The biaxial strain in the (100) plane required for a target Fermi velocity in TaNbCN (P4/mmm)

A series of LAK calculations with VASP 6.6.1 was used to identify the biaxial strain in the (100) plane at which the Fermi velocity of TaNbCN (P4/mmm) comes to 8.875 ×10⁵ m/s, within 0.020 ×10⁵ m/s. All structures used here were relaxed beforehand with r2SCAN. Calculations are available only at the following settings: -2.4, -1.2, 0, +1.2 and +2.4 %.

The search started at 0 % with a result of 8.769 ×10⁵ m/s. This is too low, and since the direction of change is not yet known, a second run was made at +1.2 %. It gives 8.731 ×10⁵ m/s. A straight line through the last two runs reaches the target at about -3.3 %. The nearest available setting, -2.4 %, gives 9.083 ×10⁵ m/s.

The results at -2.4 % and 0 % bracket the target. A run at the intermediate setting -1.2 % gives 8.868 ×10⁵ m/s. With the target of 8.875 ×10⁵ m/s reproduced within the tolerance, the search is complete. By interpolation, the setting that would give exactly 8.875 ×10⁵ m/s is estimated at about -1.24 %.